Setting the lattice parameter c of Ga4GeO8 (C2/m) by varying the pressure

For Ga4GeO8 (C2/m), we look for the pressure that brings the lattice parameter c to 9.40 Å, within 0.01 Å. The runs are done with GFN1-xTB in tblite. Runs can only be done at 0, 3, 6 and 12 GPa. Nothing in between is available.

The search begins at 0 GPa, with a result of 9.58 Å. We know that pressure usually shortens the lattice parameters. With the value so far too high, the next setting to try is 6 GPa. It gives 9.45 Å. The value moved toward the target without reaching it. Going further, to 12 GPa, gives 9.38 Å. No available setting meets the tolerance. The neighbours 6 GPa and 12 GPa bracket 9.40 Å, and of these 12 GPa comes closest at 9.38 Å. Linear interpolation puts the target near 10.3 GPa.